The task was to identify which of 9 crystals of four elements has a minimum optical phonon frequency of 132.55 cm⁻¹ within 3.00 cm⁻¹. The minimum optical phonon frequency was computed successively for individual candidates with PET-OMat-S in UPET 0.3.1.

Values of the bulk modulus from earlier calculations are collected for all candidates in the following table.

| candidate | bulk modulus (GPa) |
|---|---|
| MnAlNiPd (P4mm) | 143 |
| Li2Al4NiPt (R-3m) | 112 |
| NiAgAsBr (R3m) | 55 |
| V2AuRuO7 (C2) | 91 |
| Sc2AlGaN4 (C2/m) | 203 |
| Ti2VNiSi4 (Pm) | 147 |
| Zr2HfSiO8 (I-42m) | 213 |
| NaScBi2As2 (Pmm2) | 34 |
| CeCo2GeSn (I4mm) | 95 |

Earlier results for crystals of four elements show that those with a higher bulk modulus mostly have a higher minimum optical phonon frequency. This trend was used to guide the choice among the candidates. For Li2Al4NiPt, the first candidate, the calculation yields 99.37 cm⁻¹. As the result falls short of the target, we turned to a crystal with a higher bulk modulus, namely Ti2VNiSi4 (147 GPa), which yields 122.05 cm⁻¹. Since the result is too low, Sc2AlGaN4, whose bulk modulus is higher at 203 GPa, was calculated next, giving 133.94 cm⁻¹. With the tolerance met, this crystal is identified as the one sought.